At which pressure does the volume per atom of Pb6SeS5 (C2/m) reach 25.2 Å³, within 0.1 Å³? Calculations with PBEsol in GPAW 26.7.0 answer this. Only the settings 0, 2, 4 and 8 GPa are available for calculation.

Starting at 0 GPa, we get 26.1 Å³.

The current value is too high. It is known that pressure lowers the volume per atom, so the search shifts to 2 GPa and finds 25.2 Å³. That meets the target of 25.2 Å³ within the tolerance, so no further runs are needed.